We look for a crystal with an electron affinity of 4.79 eV, give or take 0.04 eV, among 9 films that contain arsenic. Each candidate is calculated in turn with LDA in GPAW. The crystal structures had been relaxed with PBEsol before these calculations.

From earlier calculations, the band gap of each candidate is already known. The values are listed below.

| candidate | crystal structure | film | band gap (eV) |
|---|---|---|---|
| Hg2AsI(11-20) | R3m | 4.5 Å | 2.0 |
| Ga2AsP(010) | Cm | 5.9 Å | 0.9 |
| RhAsTe(001) | P2_13 | 6.2 Å | 0.3 |
| Ga4InAs2P3(010) | Cm | 7.9 Å | 1.0 |
| Al4As3N(10-10) | – | 14 Å, N at the surface | 0.8 |
| In2AsP(11-20) | R3m | 8.5 Å | 1.0 |
| GaIn2Sb2As(100) | Imm2 | 8.8 Å | 0.8 |
| BeGeAsP(11-20) | R3m | 7.5 Å | 0.3 |
| AlGaAsN(11-20) | R3m | 5.3 Å | 0.5 |

In films that contain arsenic, as earlier results show, the electron affinity mostly decreases as the band gap becomes larger. This served as our guide in the search.

Our first candidate, Al4As3N(10-10), gives an electron affinity of 4.18 eV. Since the value is too low, the next choice is RhAsTe(001), with a smaller band gap of 0.3 eV. Its result is 4.76 eV. This is the crystal we were looking for, so the search ends here.